Among 15 crystals of space group Pmm2 that contain sulfur, the aim was a minimum direct gap of 3.1 eV to within 0.1 eV. Each candidate was calculated in turn with GLLB-SC in GPAW. The geometries used here came from an earlier relaxation with r2SCAN. For guidance, the mean atomic mass was already available for every candidate, as listed.

| candidate | mean atomic mass (u) |
|---|---|
| HgPbSeS | 129.71 |
| Cd4SeS3 | 78.10 |
| YAgTeS | 89.11 |
| ZnCdSeS | 72.21 |
| MgCdSeS | 61.94 |
| Mg2ZnHgTe3S | 91.18 |
| BeCdSeS | 58.11 |
| Zn4SeS3 | 54.58 |
| CdPbSeS | 107.66 |
| MgCdHg2S4 | 83.27 |
| Pb8Se5S3 | 134.29 |
| ZnPbSeS | 95.90 |
| MgPbSeS | 85.63 |
| MgZn5S6 | 45.30 |
| Pb2TeS | 143.51 |

For crystals of space group Pmm2 that contain sulfur, a higher mean atomic mass had mostly come with a smaller minimum direct gap in earlier results, so the search followed that trend.

For the first candidate, MgCdHg2S4, the minimum direct gap came out as 1.7 eV.

To bring the value up, we picked MgZn5S6, with a lower mean atomic mass of 45.30 u, and obtained 3.9 eV.

Following a straight line through the last two points to a mean atomic mass of about 59.11 u, we chose BeCdSeS (58.11 u). The result was 2.8 eV.

The linear estimate pointed to a mean atomic mass of about 54.62 u. Among the remaining candidates, Zn4SeS3 was nearest with 54.58 u, and it gave 3.1 eV.

This was the crystal being looked for, and the search ended there.